The share of Zn replaced by Cd at which Mg2Zn3O5 (Imm2) reaches a target band gap

The question here is which share of Zn replaced by Cd sets the band gap of Mg2Zn3O5 (Imm2) to 2.24 eV, within 0.06 eV, and we answer it with HSEsol calculations in VASP 6.6.1. For the structures, we rely on a prior relaxation with r2SCAN. Calculations are possible at 0, 33.3, 66.7 and 100 % and at no intermediate or further settings.

Our first run uses 100 % and returns 1.97 eV. A first result below the target at the outermost setting leaves only one direction open. The search therefore turns to 66.7 % and finds 2.27 eV. This lies within the tolerance of the target, so the search ends. By interpolation, we estimate that exactly 2.24 eV lies at about 70.0 %.